For Al5GaN6 (P3m1), the strain along [0001] under uniaxial stress giving a minimum direct gap of 3.149 eV within 0.020 eV is located by calculations with PBEsol in ABINIT 10.8.3. Runs can be performed at -2.4, -1.2, 0, +1.2 and +2.4 %, and at no other setting.

The first run, at 0 %, gives 3.393 eV. The value is too high. One run does not indicate the direction, so a second run follows at +1.2 %, giving 3.275 eV. Linear estimation from the last two runs places the target near +2.5 %. The closest available setting, +2.4 %, gives 3.148 eV. The deviation from the target is within the tolerance. The search therefore ends.